To find the strain along [001] under uniaxial stress that brings the volume per atom of V3Mn (Cmmm) to 12.21 Å³ (tolerance 0.01 Å³), we ran a series of PET-OMAD-S calculations in UPET 0.3.1. Within this study, runs can be made at -1.2, 0, +1.2 and +2.4 % and at no other setting.

At 0 %, the initial calculation yields 12.15 Å³. At this stage the result was too low. It is known that stretching a crystal usually gives it more volume, so +1.2 % was chosen next, giving 12.18 Å³. From a straight line through the two most recent points, the target lies at roughly +2.4 %. At +2.4 %, the closest setting available, we obtain 12.21 Å³. The target is thus reached at +2.4 %, with 12.21 Å³, after three runs.